I want to know at what biaxial strain in the (0001) plane the volume per atom of InAg9Sn2 (P-6m2) comes to 20.123 Å³, within 0.050 Å³, and I determine this from PET-OMat-S calculations run in UPET. The settings open to me are -1.5, 0, +1.5 and +3 %. Nothing in between can be run.

A first calculation at 0 % yields 19.817 Å³. The value so far is too low. Since stretching a crystal usually gives it more volume, I moved to +1.5 %, which gave 20.128 Å³. That meets the target within tolerance. I ended the search after two runs.